Finding a target shear modulus among crystals that contain strontium

Using MACE with MACE-MPA-0, candidates from 13 crystals that contain strontium are calculated one by one until one has a shear modulus of 25 GPa within 2 GPa. The formation energy of each candidate is known from earlier calculations, as listed below.

```
candidate     structure  formation energy (eV/atom)
SrGdCuO4           I4mm                      -2.337
SrTi2GeO6        P4/mmm                      -2.686
BaSr2Nb3O9        P-3m1                      -2.912
SrLi4N2        I4_1/amd                      -0.474
SrHfSi3O9         P-6c2                      -3.229
Ba2Sr2Si5Sn3         Cm                      -0.368
SrTiNi2Sb2          R3m                      -0.620
Sr2TiO4          I4/mmm                      -3.191
SrVNiAs2          I-4m2                      -0.702
Sr3Ru2SnO9       P4/mmm                      -2.025
Sr2TiNbO6         Fm-3m                      -3.116
Ba2Na3SrP3         Amm2                      -0.794
BaSrAl2As2           Pm                      -0.603
```

Earlier results for crystals that contain strontium show that those with a higher formation energy mostly have a lower shear modulus. This guides the choice. The first candidate is Sr2TiNbO6, and its shear modulus comes out as 89 GPa. Since the result exceeds the target, Ba2Sr2Si5Sn3 follows, with a higher formation energy of -0.368 eV/atom, and yields 22 GPa. Linear estimate: a formation energy near -0.491 eV/atom. The closest remaining candidate is SrLi4N2 at -0.474 eV/atom, which yields 25 GPa. With a result matching 25 GPa, this crystal is the one looked for. It took three runs.